Target: a pressure of −3.8 GPa ± 0.1 GPa for KCl (CsCl type). The setting varied is volume per atom, and each run is an LDA calculation in the unnamed code. The available settings are limited to 23.995, 24.76, 26.203, 26.816, 29.425 and 29.992 Å³.

Run 1 is at 23.995 Å³ and gives 0.1 GPa.
The value so far is too high. Since a smaller volume means a higher pressure, the next run used 26.203 Å³, which gave −2.0 GPa.
On a straight-line estimate the target falls at about 28.10 Å³, so the next run is at the nearest setting, 26.816 Å³. It gives −2.4 GPa.
The last two runs, joined by a straight line, point to about 28.96 Å³. Taking the nearest available setting, 29.425 Å³, gives −3.5 GPa.
From a linear estimate the target should lie at roughly 30.14 Å³. The run is made at 29.992 Å³, the closest available setting, and returns −3.7 GPa.
The setting 29.992 Å³ gives −3.7 GPa, which is close enough to −3.8 GPa. This concludes the search, after five runs.